We search 16 crystals of space group P4/mmm that contain ruthenium for a density of states near the Fermi level of 0.475 states/eV per atom, within 0.030 states/eV per atom, calculating one candidate at a time with PBEsol in CP2K 2026.2.

The next table collects the mean nearest-neighbour distance for each candidate, as found in earlier calculations.

```
candidate,mean nearest-neighbour distance (Å)
TaNbRu2,2.6999
Al2RhRu,2.5740
IrRu,2.6825
NbRu,2.7358
Ga2CoRu,2.5130
NiRuSi2,2.4625
TiAlRu2,2.6149
NiRu,2.5691
Al4CuRu,2.5187
Al3NiRu2,2.5462
La2TiRuO6,2.0964
TaVRu2,2.6069
HfNbRu2Mo4,2.7176
NiRuSi4,2.3626
Al4Ni3Ru,2.5031
CoRuSi2,2.4379
```

Earlier results on crystals of space group P4/mmm that contain ruthenium point to a trend: where the mean nearest-neighbour distance is larger, the density of states near the Fermi level is mostly higher. This trend guides the choice.

For La2TiRuO6, our first candidate, the density of states near the Fermi level is 0.319 states/eV per atom. We need a higher value, so we choose NiRuSi4, with a larger mean nearest-neighbour distance of 2.3626 Å. Its result is 0.359 states/eV per atom. Since the value lies below the target, we move to a larger mean nearest-neighbour distance and take CoRuSi2, at 2.4379 Å. It yields 0.458 states/eV per atom. So this is the crystal we want. The search takes three runs in total.